## The thickness of a film with (11-20) faces required for a target density of states near the Fermi level of TiS (WC type)

Calculations with LDA in SIESTA are used to find the thickness of a film with (11-20) faces that brings the density of states near the Fermi level of TiS (WC type) to 0.89 states/eV per atom, within 0.01 states/eV per atom. Calculations are available only at the following settings: 6.4, 8.1, 9.7 and 11.3 Å.

The first run, at 8.1 Å, gives 0.91 states/eV per atom.

The result lies above the target, and one run cannot show which way to move. The run at 11.3 Å gives 0.81 states/eV per atom.

Between 8.1 Å and 11.3 Å the target is crossed, so 9.7 Å is tried next, with a result of 0.89 states/eV per atom.

The target of 0.89 states/eV per atom is thus met within the tolerance, and the search stops here.

The following table gives every run in order of execution.

| thickness (Å) | DOS within 0.2 eV of the Fermi level (states/eV per atom) |
|---|---|
| 8.1 | 0.91 |
| 11.3 | 0.81 |
| 9.7 | 0.89 |